This search uses r2SCAN+D4 in VASP 6.6.1 to find the strain along [001] under uniaxial stress at which Mg2C (antifluorite) reaches a minimum direct gap of 2.160 eV within 0.007 eV. The calculations can only be run at the following settings: -3.6, -2.4, -1.2 and 0 %.

The first run, at -2.4 %, gives 2.118 eV. This is too low, and a single run does not tell us which way to go. So we make a second run, at 0 %, which gives 2.027 eV. Drawing a straight line through the last two results, we expect the target near -3.5 %. We take the closest setting we can, -3.6 %, and get 2.161 eV. This result meets the target within the tolerance, so we stopped the search at this point.